At which pressure does the mean nearest-neighbour distance of Na4IrRuO6 (C2) reach 2.0803 Å, within 0.0010 Å? I answered this with PBEsol calculations in Quantum ESPRESSO. Runs are possible at 0, 2, 4 and 6 GPa and at no other settings.

I began with 4 GPa and got 2.0878 Å. The result so far is too high. Since pressure usually brings the atoms closer together, I moved to 6 GPa, which gives 2.0807 Å. That is within the tolerance, so the search ends here.